### Matching a target band gap within a set of crystals of space group P-3m1

This search asks which of 15 crystals of space group P-3m1 reaches a band gap of 3.06 eV, with a tolerance of 0.10 eV. The calculations use PBE in CP2K and treat the candidates one by one. For these calculations we started from crystal structures that had been relaxed with r2SCAN. The table below gives the mean atomic mass of each candidate, a value we already know before the search begins.

| candidate | mean atomic mass (u) |
|---|---|
| Hf3Mo3C2N4 | 75.28 |
| Hf2AlW2C3 | 98.46 |
| Rb2PtC2 | 78.01 |
| Ba2SrTi3O9 | 43.32 |
| Cs2PtC2 | 96.98 |
| Ba3HfTi2O9 | 55.35 |
| In4Au3Sn2 | 143.07 |
| Rb2PdC2 | 60.28 |
| TiTa2C3 | 74.30 |
| Ru3Mo2 | 99.02 |
| LaLuAl2O6 | 46.38 |
| Sr3TaNb2O9 | 51.57 |
| BaNa2S2 | 49.49 |
| Ba3SrTa2O9 | 67.03 |
| Y2PTe2S | 82.67 |

For crystals of space group P-3m1, earlier results suggest that a higher mean atomic mass usually goes together with a smaller band gap. This gives us a useful hint about which candidate to try next. The first candidate is Cs2PtC2, and the calculation gives a band gap of 1.18 eV. This is too low, so we next try a crystal with a lower mean atomic mass: Rb2PdC2, whose mean atomic mass is 60.28 u. It gives 1.55 eV. To bring the value up toward the target, we pick a crystal with a lower mean atomic mass, namely LaLuAl2O6 with 46.38 u. It yields 3.35 eV. Estimate by straight line: mean atomic mass ≈ 48.62 u. Next BaNa2S2 (49.49 u): 2.91 eV. This is where the search finishes, and it finishes without finding the crystal we wanted. From what we have learned so far, and following the rule behind the search, its mean atomic mass ought to fall between 46.38 u and 49.49 u. None of the remaining candidates has a mean atomic mass in that interval, so no further runs are needed. For reference, the best result came from BaNa2S2, at 2.91 eV.